The question is at which biaxial strain in the (010) plane the volume per atom of W3MoS8 (Imm2) reaches 16.326 Å³, within 0.040 Å³. Calculations with LDA in SIESTA are used to answer it. Only the settings -3, -2, -1 and 0 % were available for the calculations.

The series began at 0 %, with a result of 16.875 Å³. It is known that stretching a crystal usually gives it more volume. As the present value is too high, the search moved to -1 %, which gave 16.605 Å³. A straight line through the last two runs reaches the target at about -2.0 %. The nearest available setting, -2 %, gave 16.339 Å³. The target is thus met within the tolerance, and the search concludes.